Identifying crystals that contain sulfur with a target minimum direct gap

This study searches 10 crystals that contain sulfur for a minimum direct gap of 0.38 eV within 0.08 eV. Each candidate is evaluated in turn with LDA as implemented in GPAW. All structures had been optimised with r2SCAN before the present calculations.

The mean atomic mass, already known for every candidate, is listed below.

| candidate | structure | mean atomic mass (u) |
|---|---|---|
| CuCSN | P6_3mc | 30 |
| Ge2Sb2S5 | Cm | 61 |
| Ga2TeSeS | Cc | 76 |
| Zn3CdTeSeS2 | Cm | 72 |
| Mg3HgTe2S2 | P3m1 | 74 |
| Ca2TeS | R-3m | 60 |
| Zn5HgSe2S4 | P3m1 | 68 |
| SrAgSCl | P4/nmm | 66 |
| Ca2SeS | R-3m | 48 |
| Mg5Hg3SeS7 | P3m1 | 64 |

For crystals that contain sulfur, earlier data suggest that the minimum direct gap is mostly smaller where the mean atomic mass is higher, which is used to direct the search.

The first candidate, SrAgSCl, gives a minimum direct gap of 1.03 eV. Since the result lies above the target, the next candidate should have a higher mean atomic mass. The choice is Mg3HgTe2S2 (74 u), giving 0.39 eV. This crystal thus satisfies the target, and the search ends after two runs in total.